The aim was to find the thickness of a film with (10-10) faces at which the surface energy of Mg5Ge (R32) reached 0.64 J/m², within 0.01 J/m². This was determined by calculations with PBE in GPAW. Only the settings 4.7, 6.3, 7.8 and 9.4 Å were open to calculation.

The first run, at 4.7 Å, gave 0.69 J/m².

The value from the first run was too high, and that run had already used a setting at the limit of the range. This left settings on one side only. The run with 6.3 Å gave 0.64 J/m². This lay within the tolerance, and no further settings were tried.